This section looks for the strain along [111] under uniaxial stress at which the volume per atom of NaLiSiH6 (F-43m) is 9.596 Å³, within 0.004 Å³. All runs use PET-OMAD-S in UPET 0.3.1. The accessible settings are limited to -0.5, 0, +0.5 and +1 %, and no intermediate values can be run.

At 0 %, the first run gives 9.626 Å³. At this stage the value is too high. Given that stretching a crystal usually gives it more volume, -0.5 % is the setting to try next, and it gives 9.595 Å³. This meets the target of 9.596 Å³ within the tolerance, and no further runs are needed after two runs.